The search covers 13 crystals that contain boron, of which one with a mean nearest-neighbour distance of 2.432 Å, to within 0.030 Å, is required. Each candidate is calculated individually with PBE+D3 in CP2K.

Known values of the mean atomic mass for all candidates are collected in the table below.

| candidate | mean atomic mass (u) |
|---|---|
| AlBN2 (R3m) | 16.5 |
| AlB5As6 (Amm2) | 44.2 |
| In2BAsP2 (I-4m2) | 62.9 |
| In2B3N5 (Imm2) | 33.2 |
| MgB2C2 (P-3m1) | 14.0 |
| In2B3P5 (Imm2) | 41.7 |
| Al3B2Sb4As (Imm2) | 66.5 |
| In2BSb3 (Imm2) | 101.0 |
| BSb (zinc blende) | 66.3 |
| Ba2HgB2O6 (R-3m) | 53.9 |
| In2B3As5 (Imm2) | 63.7 |
| AlGaBP3 (P3m1) | 33.4 |
| InBPN (P3m1) | 42.7 |

The choice is guided by a trend in earlier results for crystals that contain boron: those with a higher mean atomic mass mostly show a larger mean nearest-neighbour distance. Ba2HgB2O6 is calculated first and gives 1.749 Å. This result is too low, so a crystal with a higher mean atomic mass is taken next: In2BSb3, with a mean atomic mass of 101.0 u. It gives 2.492 Å. To lower the result, the search moves to a lower mean atomic mass, selecting Al3B2Sb4As (66.5 u). The value obtained is 2.442 Å. This crystal thus satisfies the criterion, and the search ends here.